This search concerns 10 crystals that contain chlorine, of which one with a Young's modulus within 3 GPa of 56 GPa is to be found. Each candidate is evaluated separately in UPET with PET-OMat-S.

Values of mean nearest-neighbour distance from earlier calculations are given for all candidates in the following table.

| candidate | structure | mean nearest-neighbour distance (Å) |
|---|---|---|
| Ni3P2Cl2 | C2/m | 2.2889 |
| Rb2GaTlCl6 | P4/mmm | 2.8174 |
| Ag3BrCl2 | Immm | 2.7955 |
| Cs2PtCl6 | Fm-3m | 2.6625 |
| Mn2In2N3Cl3 | P-6m2 | 2.2212 |
| Cd4P6ICl | C2 | 2.4522 |
| CsSnIBrCl | Pmmm | 3.1645 |
| BaHfCCl | R3m | 2.5518 |
| Cs2KLiCl4 | P4mm | 2.8813 |
| TlCl | rock salt | 3.2618 |

Among crystals that contain chlorine, a larger mean nearest-neighbour distance has mostly been found together with a lower Young's modulus in earlier results, and the search is guided accordingly.

The search begins with TlCl, giving 19 GPa. As the last result is too low, Rb2GaTlCl6, with a smaller mean nearest-neighbour distance (2.8174 Å), was calculated next and gave 22 GPa. Being below the target, the result points to a smaller mean nearest-neighbour distance. For Cd4P6ICl (mean nearest-neighbour distance 2.4522 Å), the calculation gave 55 GPa. The target of 56 GPa is thereby met within the tolerance, and this crystal is identified as the one sought.